## Identification of a crystal with a given entropy at 298 K among crystals that contain yttrium

It was to be determined which of 9 crystals that contain yttrium has an entropy at 298 K of 47.6 J/(K·mol of atoms) within 1.0 J/(K·mol of atoms). Candidates were calculated one after the other using Quantum ESPRESSO at the PBEsol level.

From earlier calculations, the following values of mean nearest-neighbour distance are available for the candidates.

| candidate | mean nearest-neighbour distance (Å) |
|---|---|
| YMg (CsCl type) | 3.2531 |
| CsYTe2 (R-3m) | 3.2406 |
| YSc3S4 (Pm-3m) | 2.6197 |
| YScGaN3 (P3m1) | 2.2374 |
| YB2C2 (P4/mbm) | 1.7457 |
| LaY3 (Cu3Au type) | 3.5589 |
| YPbS2 (P4/mmm) | 2.8416 |
| NaYS2 (R-3m) | 2.7657 |
| Y2AsPO8 (I-4m2) | 1.7430 |

In earlier results for crystals that contain yttrium, candidates with a larger mean nearest-neighbour distance mostly showed a higher entropy at 298 K as well. The search is directed accordingly.

For YPbS2, calculated first, the result was 39.3 J/(K·mol of atoms). A result below the target was obtained, so YMg was selected, having a larger mean nearest-neighbour distance of 3.2531 Å. The calculation gave 37.0 J/(K·mol of atoms). For YMg, the deviation from the target increased, in contradiction to the rule of thumb. Factors other than the mean nearest-neighbour distance must contribute, and further candidates were considered. Since the last result was too low, a candidate with a larger mean nearest-neighbour distance was taken. For LaY3 (3.5589 Å), 47.6 J/(K·mol of atoms) was obtained. The target of 47.6 J/(K·mol of atoms) is thus met within the tolerance, and the search is concluded after three runs.